Calculations with PBE in Quantum ESPRESSO 7.5 were run on one candidate at a time to find which of 9 crystals that contain manganese had a maximum atomic spin moment of 2.513 μB, within 0.060 μB. Values of volume per atom for each candidate, taken from earlier calculations, were as follows.

| candidate | volume per atom (Å³) |
|---|---|
| Sc2MnSiN4 (P-6m2) | 11.8 |
| BaSrMn2O6 (P-6m2) | 13.5 |
| TaMnN2 (P-6m2) | 10.0 |
| VMn2PO7 (Cm) | 12.1 |
| Mn6NiIrN2 (Fm-3m) | 11.5 |
| Mn2Cd2Te3Se (P3m1) | 25.6 |
| TiMn2BiO6 (R3) | 12.0 |
| MnPbO3 (P6_3/mmc) | 13.1 |
| Mn2Al4NiHg (Pmmm) | 14.4 |

The choice was guided by earlier results for crystals that contain manganese: in most of them, a larger volume per atom came with a larger maximum atomic spin moment. For the first candidate, Mn2Cd2Te3Se, the calculated maximum atomic spin moment was 4.294 μB. The result was above the target, so the next candidate had a smaller volume per atom. This was Mn2Al4NiHg (14.4 Å³), which gave 2.486 μB. Mn2Al4NiHg met the target with 2.486 μB, after two runs.